Which biaxial strain in the (100) plane puts the effective hole mass of WMoSeS3 (Cm) at 0.734 mₑ, allowing 0.006 mₑ either way? Runs with PBE in CP2K provide the answer. The geometries used here were relaxed in advance with r2SCAN+D3(BJ). Runs were possible at a fixed set of values, namely -0.75, 0, +0.75 and +1.5 %.

A first run at -0.75 % returns 0.824 mₑ.
The first run sat at one end of the range of settings, and its result came out too high. That leaves settings on one side only. The next run, at +0.75 %, gives 0.748 mₑ.
The value moved toward the target but did not reach it. The next run, at +1.5 %, goes further. It gives 0.717 mₑ.
The search ends without a match. Settings +0.75 % and +1.5 % are neighbours, and the target of 0.734 mₑ lies between their results. Neither result is within the tolerance, though. The closer of the two is +0.75 %, at 0.748 mₑ. A straight line between them would reach the target at about +1.09 %.